# Search among crystals of three elements for a target volume per atom

To find which of 8 crystals of three elements reaches a volume per atom of 11.8 Å³ within 0.7 Å³, we ran PBE calculations in VASP, one candidate at a time.

We used the known mean atomic mass of the candidates, listed here.

| candidate | structure | mean atomic mass (u) |
|---|---|---|
| Pb2SeS | Pmm2 | 131.4 |
| NaHgCl3 | cubic perovskite | 66.0 |
| V5Si3B | P6_3/mcm | 38.9 |
| BaCu2As2 | C2/m | 82.9 |
| HfSn3O8 | R-3 | 55.2 |
| ZnPbTe2 | R-3m | 131.9 |
| CdPd5As | P4/mmm | 102.8 |
| BaCO3 | Pnma | 39.5 |

The choice followed earlier results for crystals of three elements, in which a higher mean atomic mass was mostly accompanied by a larger volume per atom. A first calculation for BaCO3 gave 17.4 Å³. This was too high, so a crystal with a lower mean atomic mass came next: V5Si3B, whose mean atomic mass is 38.9 u. It gave 12.1 Å³. This was the crystal we were looking for, so the search ended after two runs.